The task is to find the pressure at which AgCl (rock salt) has a density of 6.281 g/cm³, to within 0.040 g/cm³. The density is calculated with PBE+D3(BJ) in VASP. Only the settings 0, 2, 4, 6 and 8 GPa are available for the runs, so the answer has to be one of these.

Starting at 8 GPa, we obtain 6.410 g/cm³.

The value so far is too high. Since pressure raises the density, the next setting to try is 4 GPa, which gives 6.096 g/cm³.

A linear estimate based on the last two runs gives about 6.4 GPa. Running at the nearest setting, 6 GPa, yields 6.260 g/cm³.

That result is close enough to 6.281 g/cm³, and the search stops after three runs.